We want the band gap of Si3Ge3N8 (R3) to be 3.069 eV, within 0.010 eV. The question is which biaxial strain in the (0001) plane gives this. Calculations with PBEsol in GPAW answer it. Only the following settings can be computed: -3.6, -2.4, -1.2 and 0 %.

First, a run at -2.4 %. This gives 3.146 eV. We are too high, but one run cannot show the way. The next run is at -1.2 %. It gives 3.071 eV. This is within the tolerance, so the search ends.